## The minimum direct gap of In2B3N5 (Fmm2) as we varied the pressure

What we set out to find was the pressure that brought the minimum direct gap of In2B3N5 (Fmm2) to 3.609 eV within 0.006 eV, using HSE06@PBE calculations in GPAW. The geometries came from an earlier relaxation with rev-vdW-DF2. Only the settings 0, 0.5, 1 and 1.5 GPa are admissible for the calculations.

At 1.5 GPa, the starting point, the calculation gave 3.572 eV. That first run, at the outermost setting, gave a value that was too low. Nothing lay past it, so we went the other way to 1 GPa, and the result was 3.610 eV. That fell inside the tolerance, and we were done after two runs.